At which share of Te replaced by Se does the Debye temperature of AlAgSiTe4 (I-4) reach 225.06 K, within 2.00 K? Calculations with PET-OMAD-S in UPET answer this. The available settings are 0, 25, 50, 75 and 100 %, and no others.

The first run is at 25 %. It gives 205.22 K. This is below the target. With only one run, the direction is unclear. So we also run at 50 %. The result is 214.96 K. A straight line through the last two runs reaches the target at about 76 %. The nearest available setting is 75 %. It gives 224.18 K. The result is close enough to 225.06 K. The search ends after three runs.